Matching a desired defect formation energy within a set of point defects in crystals that contain tantalum

Here we search 13 point defects in crystals that contain tantalum for one with a defect formation energy of 2.26 eV, accepting a deviation of 0.30 eV. The calculations, made one candidate at a time, use MACE-MPA-0 in MACE.

For each candidate, the outward shift of the neighbours is known from earlier calculations and is shown below.

| candidate | crystal structure | defect | mean outward shift of neighbours (Å) |
|---|---|---|---|
| TaNb2AlW4 | P4/mmm | W-on-Al antisite, cell of 32 atoms | -0.045 |
| K2TaNbO6 | P4mm | O vacancy (next to 2 Ta), cell of 29 atoms | 0.144 |
| TaAl10Cu | R-3 | Al vacancy (next to 9 Al and 3 Cu), cell of 35 atoms | -0.032 |
| NaLiTaNbO6 | R3 | Nb vacancy, cell of 39 atoms | 0.492 |
| TaNbW2C4 | P3m1 | W vacancy (site 1 of 2), cell of 31 atoms | 0.043 |
| TiTaNbC3 | P2/m | Ti vacancy, cell of 23 atoms | 0.074 |
| ScTaO4 | I4_1md | Ta-on-Sc antisite, cell of 36 atoms | -0.097 |
| TiTa2NbC4 | R3m | Ti-on-Ta antisite (site 2 of 2), cell of 32 atoms | -0.016 |
| ZrTa4C5 | R-3m | Ta vacancy (site 2 of 2), cell of 29 atoms | 0.084 |
| TiTa2NbAl12 | Pmmm | Nb-on-Al antisite (site 1 of 6), cell of 32 atoms | 0.025 |
| Sr2TiTaO6 | P4/mmm | Sr vacancy, cell of 29 atoms | 0.060 |
| Ta3Si4Ge2 | C2 | Ge-on-Ta antisite (10-fold site), cell of 27 atoms | 0.064 |
| HfTaCr4N6 | P3m1 | Cr-on-Ta antisite, cell of 48 atoms | -0.062 |

For point defects in crystals that contain tantalum, earlier results suggest a simple rule: where the outward shift of the neighbours is larger, the defect formation energy is mostly higher as well. We let this rule guide the search.

For the first run we choose the Nb vacancy in NaLiTaNbO6, and obtain 14.64 eV. The result exceeds the target. Following the rule of thumb, we move to a smaller outward shift of the neighbours and calculate the Sr vacancy in Sr2TiTaO6, whose outward shift of the neighbours is 0.060 Å. The result is 2.09 eV. We have found a suitable crystal: the Sr vacancy in Sr2TiTaO6, with 2.09 eV. This took two runs altogether.